Finding the wanted effective hole mass among crystals of three elements

Using PBEsol in CP2K, we calculate the effective hole mass of 10 crystals of three elements one at a time until one lies within 0.100 mₑ of 2.276 mₑ. Before the calculations, each structure was relaxed using HSE06. The following table gives the band gap of the candidates, taken from earlier calculations.

```
candidate  structure  band gap (eV)
KLi7O4         P-43m          3.958
SrPbO2         P-3m1          0.733
Si3Sn3N8        Imm2          1.672
Ba2Sn3O8        C2/m          2.165
SrCaO2         P-3m1          2.971
Ge3Sn3N8        Imm2          0.697
MgZn2P2        P-3m1          0.328
Ba3MoO6         C2/m          1.953
Mg2V2O7         C2/m          2.665
K7LiO4         P-43m          1.929
```

Among crystals of three elements, a larger band gap has mostly gone with a larger effective hole mass in earlier results. The search uses this to choose candidates.

For Ba3MoO6, the first candidate, the calculation gives 1.823 mₑ.

Since the value is below the target, the next choice is Ba2Sn3O8, whose band gap is larger at 2.165 eV. The result is 2.180 mₑ.

This crystal meets the target of 2.276 mₑ, and the search stops here.